**Searching among crystals that contain silicon for a wanted minimum direct gap**

We want to find, among 9 crystals that contain silicon, a crystal with a minimum direct gap of 5.8 eV, allowing 0.2 eV either way. The minimum direct gap is calculated for one candidate after another with WC in GPAW. Before these calculations, the crystal structures had been relaxed with a different method, PBEsol.

The table below gives the mean atomic mass of each candidate, which we know beforehand.

| candidate | structure | mean atomic mass (u) |
|---|---|---|
| SiGeO4 | C222_1 | 27.5 |
| SiO2 | Cc | 20.0 |
| Si4GeC | P-1 | 32.8 |
| Si2GeN4 | P2_1/m | 26.4 |
| SiGe2SnO8 | Cmmm | 35.0 |
| SiO2 | P4_12_12 | 20.0 |
| Hf3SiO8 | P2/m | 57.6 |
| Fe2Si3 | P-4c2 | 39.2 |
| SiGe | Pmma | 50.4 |

Earlier results tell us something helpful about crystals that contain silicon: those with a higher mean atomic mass mostly have a smaller minimum direct gap. We let this guide the search.

The first candidate is Si4GeC, and its minimum direct gap comes out as 0.5 eV.

To bring the value up toward the target, we try SiO2 (Cc), with a lower mean atomic mass of 20.0 u. The result is 5.8 eV.

This is within the tolerance of the target, so this crystal is the one we were looking for.